Using PBEsol in the unnamed code, I searched for the biaxial strain in the (0001) plane at which the basal-plane product of resistivity and mean free path of NiAs (NiAs type) equals 8.219 ×10⁻¹⁶ Ω m², within a tolerance of 0.020 ×10⁻¹⁶ Ω m². Please keep in mind that the runs are restricted to -2, -1, 0, +1 and +2 %.

The calculation at +2 %, the first of the series, gave 7.660 ×10⁻¹⁶ Ω m².

+1 % was tried next, because the first run, made at the end of the range of settings, gave a value that was too low and left candidates on one side only. It gave 7.952 ×10⁻¹⁶ Ω m².

A linear estimate from the last two runs places the target at about +0.1 %. I ran the nearest available setting, 0 %, and obtained 8.166 ×10⁻¹⁶ Ω m².

That moved in the right direction but fell short, so the next run was further on, at -2 %, giving 8.301 ×10⁻¹⁶ Ω m².

A linear estimate based on the last two runs gives about -0.8 %, so I took the nearest available setting, -1 %. It gave 8.211 ×10⁻¹⁶ Ω m².

With this result the target is met within the tolerance, after five runs.

All runs referred to so far appear in the table below, in the sequence in which they were performed.

| strain (%) | basal-plane product of resistivity and mean free path (×10⁻¹⁶ Ω m²) |
|---|---|
| 2 | 7.660 |
| 1 | 7.952 |
| 0 | 8.166 |
| -2 | 8.301 |
| -1 | 8.211 |